The aim is to find the shear strain between [11-20] and [0001] at which BaSi2 (CdI2 type) has a mean nearest-neighbour distance of 2.7083 Å, to within 0.0020 Å. Runs are made with PBE in the unnamed plane-wave code. Only the following settings can be run: 0, +1.5, +3 and +4.5 %.

Starting at 0 %, the value comes out as 2.7349 Å. First run: extreme setting, value too high. Only the settings on one side remain, so +1.5 % comes next. Result: 2.7239 Å.

Drawing a straight line through the last two points puts the target near +3.6 %. We run at +3 %, the closest setting, and get 2.7128 Å. Not far enough yet. The next setting, +4.5 %, lies further in the same direction and gives 2.7017 Å. The best that the available settings offer is +3 %, with 2.7128 Å, and that is still outside the tolerance. The target 2.7083 Å lies between the results for the neighbouring settings +3 % and +4.5 %. A straight line through those two results crosses the target at about +3.6 %.